**A search of crystals that contain indium by formation energy**

Among 10 crystals that contain indium, one with a formation energy of -0.527 eV/atom is wanted. Results within 0.020 eV/atom count as a match. The formation energy comes from PBE+D3(BJ) calculations in the unnamed plane-wave code, done for one candidate after another.

For all candidates, the mean atomic mass is already available. The following table lists it.

| candidate | structure | mean atomic mass (u) |
|---|---|---|
| InB3P2N2 | Pmm2 | 30 |
| In4Te3 | R-3m | 120 |
| GaIn3Se4 | Pm | 91 |
| GaIn3S4 | Pm | 68 |
| InS | NiAs type | 73 |
| GaInTe2 | P-6m2 | 110 |
| In2Bi2Te3Se3 | Cm | 127 |
| InSbTe2S | R3m | 105 |
| ScInSiS | P3m1 | 55 |
| In4Te3S | Pm | 109 |

Earlier results for crystals that contain indium show a trend. Those with a higher mean atomic mass mostly have a higher formation energy. We use this to guide the choice.

The first candidate is InSbTe2S. Its formation energy comes out as -0.217 eV/atom.

This is too high. The next choice is ScInSiS, which has a lower mean atomic mass of 55 u. Its result is -0.626 eV/atom.

I drew a straight line through the last two results. It meets the target at a mean atomic mass of roughly 67 u. GaIn3S4 is nearest to this, with 68 u, and gives -0.617 eV/atom.

This is too low. The next choice is InS, which has a higher mean atomic mass of 73 u. Its result is -0.493 eV/atom.

After four runs, no matching crystal was found. The search rule and the earlier results set the expected mean atomic mass between 68 u and 73 u. However, no untried candidate has a mean atomic mass in this interval. The nearest result belongs to InS, with a value of -0.493 eV/atom.